The task was to find a crystal with a formation energy of -1.8131 eV/atom, within 0.1000 eV/atom, among 12 crystals that contain hafnium. Calculations used MACE-MPA-0 in MACE, one crystal after another.

The mean nearest-neighbour distance of every candidate was already known from earlier calculations. Here they are.

| candidate | mean nearest-neighbour distance (Å) |
|---|---|
| ZrHf4N5 (R-3m) | 2.2598 |
| HfTaSi2 (P4/mmm) | 2.6071 |
| BaSr2Hf3O9 (Cmmm) | 2.2405 |
| HfNbO4 (Pc) | 2.0835 |
| HfTiN2 (P4/nmm) | 2.1152 |
| Sr2HfTaO6 (I4/m) | 2.1678 |
| HfTi3Nb2N6 (P3m1) | 2.1687 |
| ZrHfSn2O6 (Fm-3m) | 2.2454 |
| HfCoW (Fmmm) | 2.5797 |
| HfO2 (rutile) | 2.0969 |
| HfVSn2S8 (C2/m) | 2.4761 |
| KLaHf2O6 (C2/m) | 2.1048 |

For crystals that contain hafnium, earlier data linked mean nearest-neighbour distance and formation energy. A larger mean nearest-neighbour distance mostly came with a higher formation energy. That guided which candidate we tried.

1. The first candidate was HfNbO4. Its formation energy came out as -3.0947 eV/atom.
2. That was too low. So a crystal with a larger mean nearest-neighbour distance came next: ZrHf4N5, with 2.2598 Å. It gave -1.8068 eV/atom.

This was the one. It met the target of -1.8131 eV/atom, and the search ended after two runs.